Tuning the volume per atom of NbAs (I4_1md) by pressure

For NbAs (I4_1md), the pressure that gives a volume per atom of 16.930 Å³, within 0.040 Å³, is sought with PBEsol calculations in VASP. The search is limited to runs at 0, 2.5, 5 and 10 GPa.

A first calculation at 0 GPa yields 17.151 Å³. It is known that pressure lowers the volume per atom. With the current value too high, the next setting is 5 GPa, giving 16.699 Å³. On a straight line through the last two points, the target lies at about 2.4 GPa. A run at the nearest setting, 2.5 GPa, gives 16.917 Å³. That meets the target of 16.930 Å³ within tolerance. The search stops here, after three runs.